## Workflow record: lattice parameter c of InAsO4 (Cmmm) controlled by pressure

This search looked for the pressure that brought the lattice parameter c of InAsO4 (Cmmm) to 3.016 Å, with a tolerance of 0.002 Å, using PBEsol in VASP 6.6.1. Calculations could be carried out only at 0, 2.5, 5 and 10 GPa.

At 0 GPa, the first run gave 3.035 Å. The run left the value too high. As pressure usually shortens the lattice parameters, the setting was moved to 2.5 GPa, and the result was 3.024 Å. A straight line through the last two runs reached the target at about 4.3 GPa. The nearest setting available was 5 GPa, which gave 3.016 Å. This was within the tolerance of the target, and the search ended after three runs.